At what share of Ti replaced by Zr is the volume per atom of TiO (P-62m) equal to 13.0 Å³, within 0.1 Å³? We settle this with PBE calculations in VASP 6.6.1. Only the settings 0, 16.7, 50, 83.3 and 100 % can actually be computed here.

Starting at 0 %, we obtain 10.5 Å³. We started at the edge of the range and landed too low. From here the search can only go one way, so we try 50 %. This gives 11.8 Å³. From a linear estimate, the target should lie near 96 %. The closest setting available is 100 %, giving 13.0 Å³. That is within the tolerance, so the search ends here after three runs.